**Adjusting thickness of a film with (10-10) faces in ZnSe (wurtzite) until the minimum direct gap matches the target**

I am searching for the thickness of a film with (10-10) faces that brings the minimum direct gap of ZnSe (wurtzite) to 2.55 eV, within 0.04 eV. Each run is a PBE calculation in GPAW 26.7.0. The crystal structures had been relaxed with PBEsol before these calculations. I can only run the calculations at 3.5, 6.9, 10.4 and 13.8 Å.

Starting at 10.4 Å, I get 1.81 eV. That is too low, and one run does not tell me which way to go, so I made a second run at 6.9 Å. It gives 1.96 eV.

Closer, but not there yet. Going further in the same direction, 3.5 Å gives 2.57 eV. Good enough: the result is within tolerance, and I made three runs in total.